### Finding the biaxial strain in the (001) plane that gives Pd (fcc) the wanted volume per atom

I want to know at which biaxial strain in the (001) plane the volume per atom of Pd (fcc) comes to 14.77 Å³, within 0.01 Å³. To find out, I run WC calculations in Quantum ESPRESSO. For this question, I am limited to 0, +0.75, +1.5 and +2.25 %.

A run at +1.5 % comes first, and it yields 14.82 Å³.

My result is too high at this point. Since stretching a crystal usually gives it more volume, the next setting should be +0.75 %. It gives 14.78 Å³. With this I have reached 14.77 Å³ within the tolerance, after two runs in all.